Using RPBE in VASP 6.6.1, we calculate the density of 12 crystals of space group Pm-3n one at a time until one reaches 6.57 g/cm³, within 0.30 g/cm³.

For each candidate, the mean atomic mass is known in advance, as the following table shows.

```json
[
  {"candidate": "Nb", "mean atomic mass (u)": 93},
  {"candidate": "Sr", "mean atomic mass (u)": 88},
  {"candidate": "Ag", "mean atomic mass (u)": 108},
  {"candidate": "P", "mean atomic mass (u)": 31},
  {"candidate": "Mn", "mean atomic mass (u)": 55},
  {"candidate": "As", "mean atomic mass (u)": 75},
  {"candidate": "Zn", "mean atomic mass (u)": 65},
  {"candidate": "Ti", "mean atomic mass (u)": 48},
  {"candidate": "Te", "mean atomic mass (u)": 128},
  {"candidate": "Bi", "mean atomic mass (u)": 209},
  {"candidate": "Sn", "mean atomic mass (u)": 119},
  {"candidate": "Tl", "mean atomic mass (u)": 204}
]
```

Earlier results for crystals of space group Pm-3n show that those with a higher mean atomic mass mostly have a higher density, and we use this to guide the choice of the next candidate. For the first candidate, Sr, the calculation gives 2.47 g/cm³. Since the result is below the target, we turn to a crystal with a higher mean atomic mass, namely Tl (204 u). It gives 10.01 g/cm³. The result is too high, so we pick Te, which has a lower mean atomic mass of 128 u. Its calculation gives 7.07 g/cm³. Drawing a straight line through the last two results, we expect the target near a mean atomic mass of 115 u. The closest remaining candidate is Sn (119 u), which yields 6.65 g/cm³. This crystal satisfies the target of 6.57 g/cm³, which ends the search.